You vary the share of O replaced by N for Ba2TaFeO6 (P4/mmm) until its maximum atomic spin moment comes to 3.156 μB within 0.040 μB. The calculations run in Quantum ESPRESSO with PBE. Only the settings 0, 4.17, 8.33 and 16.67 % are available for runs.

The first run, at 0 %, gives 3.414 μB. The first value is too high, and the setting behind it already lies at the edge of the range. The remaining candidates all lie on one side, and 4.17 % comes next. It yields 3.255 μB.

From a linear estimate, the target lies at about 6.8 %. You run the nearest setting, 8.33 %, which gives 3.164 μB. With this result the search is complete.